The question here concerns TiMo3Te5Se3 (P3m1): for what biaxial strain in the (0001) plane is its volume per atom equal to 23.3 Å³, within 0.1 Å³? I address it with rev-vdW-DF2, as implemented in VASP. Calculations are available only at the following settings: -3, -1.5, 0, +1.5 and +3 %.

The run at +1.5 %, with which I began, gives 24.3 Å³.

The value so far is too high. Since stretching a crystal usually gives it more volume, I move to −1.5 %, which gives 23.3 Å³. This lies within the tolerance of the target, so I end the search here, after two runs.